The aim was to find the share of Te replaced by Se at which the mean nearest-neighbour distance of Ge2SnTe3 (Cm) came to 2.6778 Å, within 0.0080 Å. The runs used LDA in CP2K. Only a fixed set of settings was available for the simulations: 0, 33.3, 50, 83.3 and 100 %.

A first calculation at 50 % yielded 2.6993 Å. Too high, and with only one point the direction was unknown. A second run at 83.3 % gave 2.6803 Å. This matched 2.6778 Å closely enough, and the search was complete.